Finding the biaxial strain in the (001) plane at which Si4Ge3C (P-43m) reaches a target volume per atom

The question here is at which biaxial strain in the (001) plane the volume per atom of Si4Ge3C (P-43m) reaches 17.2 Å³, within 0.1 Å³. Calculations with r2SCAN+rVV10 in the unnamed code are used to answer it. Only the settings -3, -1.5, 0, +1.5 and +3 % were available for the runs.

At +3 %, the first run yields 18.6 Å³. It is known that stretching a crystal usually gives it more volume. With the present value too high, the next run therefore uses +1.5 %, which yields 18.2 Å³. Still short of the target after a step in the right direction, the search goes on to 0 %. The result is 17.9 Å³. A straight line through the last two runs reaches the target at about −3.5 %. The nearest available setting is −3 %, and it gives 17.2 Å³. This is within the tolerance, so the search ends here.